Matching a target substitution energy within aluminium-doped crystals that contain oxygen

One at a time, candidates from 13 aluminium-doped crystals that contain oxygen are calculated with MACE-MPA-0 in MACE 0.3.16, until one shows a substitution energy of 1.46 eV within 0.20 eV. The candidates and their change in volume per atom, as found in earlier calculations, are as follows.

| candidate | crystal structure | defect | change in volume (%) |
|---|---|---|---|
| SiGeN2O | P2_1 | Al-doped, cell of 30 atoms | 1.1 |
| MgSiO3 | R-3 | Al-doped, cell of 40 atoms | -1.0 |
| Y2Si2O7 | C2/m | Al-doped, cell of 33 atoms | 1.8 |
| Re2PbO6 | R-3m | Al-doped, cell of 27 atoms | -2.8 |
| ZnGeO3 | R3c | Al-doped, cell of 40 atoms | -0.1 |
| Mg4ZnO5 | R-3m | Al-doped, cell of 40 atoms | 0.1 |
| MgScGaO4 | R3m | Al-doped, cell of 28 atoms | -0.1 |
| In2CdO4 | spinel | Al-doped, cell of 28 atoms | -3.2 |
| CdSnO3 | R32 | Al-doped, cell of 30 atoms | -3.2 |
| MgHfSi2O7 | C2 | Al-doped, cell of 33 atoms | 0.4 |
| SiGeO4 | P-42_1m | Al-doped, cell of 24 atoms | -1.0 |
| HfSi2SnO8 | I-4m2 | Al-doped, cell of 36 atoms | 0.6 |
| Si2N2O | Cmc2_1 | Al-doped, cell of 30 atoms | 0.7 |

For aluminium-doped crystals that contain oxygen, earlier results suggest that the substitution energy is mostly higher where the change in volume per atom is larger. The choice of candidates follows this trend.

The calculation for Al-doped MgHfSi2O7, the first candidate, gives 0.93 eV. To bring the value up, a crystal with a larger change in volume per atom is chosen: Al-doped Si2N2O, at 0.7 %. It gives 0.17 eV. This step, to Al-doped Si2N2O, went against the rule of thumb and away from the target. The change in volume per atom is therefore not everything, and the search continues. Since the value is too low, the search turns to a larger change in volume per atom, choosing Al-doped Y2Si2O7 (1.8 %). It gives 1.33 eV. This is the crystal the search was looking for, found after three runs.